Which of these 16 crystals that contain tantalum reaches a density of states near the Fermi level of 0.64 states/eV per atom, within 0.02 states/eV per atom? We find out by running r2SCAN in GPAW 26.7.0 on one candidate after another.

The mean atomic mass is already known for every candidate, as listed below.

| candidate | mean atomic mass (u) |
|---|---|
| TaW (Cmm2) | 182.4 |
| HfTaRu4Si4 (P4/mmm) | 87.6 |
| TaNb3N4 (Imm2) | 64.5 |
| TaWMo2N4 (Pmm2) | 76.6 |
| TaWMo2As4 (Pmm2) | 107.0 |
| TaNbCN (Pmm2) | 75.0 |
| TiTaC2 (R-3m) | 63.2 |
| HfTa2C3 (P-3m1) | 96.1 |
| Ta3Mo5 (Pmmm) | 127.8 |
| Ta2SiGe3 (C2) | 101.3 |
| TaNbGa6 (P4/mmm) | 86.5 |
| Zr2TaC3 (P-3m1) | 66.6 |
| TaWSi (Ima2) | 131.0 |
| Ta3NbO5 (Cm) | 79.5 |
| Hf2TaWN2 (P4mm) | 125.0 |
| TaW2MoN4 (P-3m1) | 87.6 |

Among crystals that contain tantalum, a higher mean atomic mass mostly goes with a higher density of states near the Fermi level, according to earlier results. That helps us pick the next candidate.

The first candidate, TaWMo2As4, comes out at 0.49 states/eV per atom. Too low, so we move to a higher mean atomic mass and try TaWSi (131.0 u), which gives 0.64 states/eV per atom. This is the crystal we were looking for, found after two runs.